Which of 8 crystals of space group I4/mmm has a formation energy of -0.4812 eV/atom, to within 0.1000 eV/atom? Candidates are calculated one after another with MS1 in VASP.

Earlier calculations provide the mean nearest-neighbour distance for every candidate, as given in the following table.

| candidate | mean nearest-neighbour distance (Å) |
|---|---|
| ZrPb2O4 | 2.1671 |
| Ba3In2O6 | 2.2615 |
| TiCo2Si2 | 2.3196 |
| Ba3Tl2O6 | 2.3086 |
| Ba3Ga2O6 | 2.1631 |
| VCo2Si2 | 2.2960 |
| Ca2ZrO4 | 2.1057 |
| Ba4ZrHfTi2O12 | 2.1837 |

Earlier results for crystals of space group I4/mmm show that those with a larger mean nearest-neighbour distance mostly have a higher formation energy. This trend guides the choice of the next candidate. For the first candidate, ZrPb2O4, the calculation yields -2.0177 eV/atom. With the value too low, Ba3In2O6 is chosen next for its larger mean nearest-neighbour distance of 2.2615 Å. The calculation returns -2.2752 eV/atom. Contrary to expectation, Ba3In2O6 gives a value further from the target. The mean nearest-neighbour distance is evidently not the only factor, and the search proceeds. With the value too low, TiCo2Si2 is chosen next for its larger mean nearest-neighbour distance of 2.3196 Å. The calculation returns -0.5501 eV/atom. The deviation from the target is within the tolerance, which identifies this crystal as the one sought.